We look for the isotropic strain that brings the pressure of GaAs (zinc blende) to 8.83 GPa, within 0.70 GPa, using LDA calculations in the unnamed plane-wave code. Only the settings -3, -2, -1.5, -1, +0.5, +1, +1.5, +2, +2.5 and +3 % are available for calculation.

A first calculation at +1.5 % yields −2.97 GPa. The current value is too low. It is known that compressing the lattice raises the pressure, so the search shifts to −1.5 % and finds 3.75 GPa. A linear estimate from the last two results points to about −3.77 %. We run the closest setting, −3 %, and get 8.40 GPa. That is within the tolerance, so the search stops here.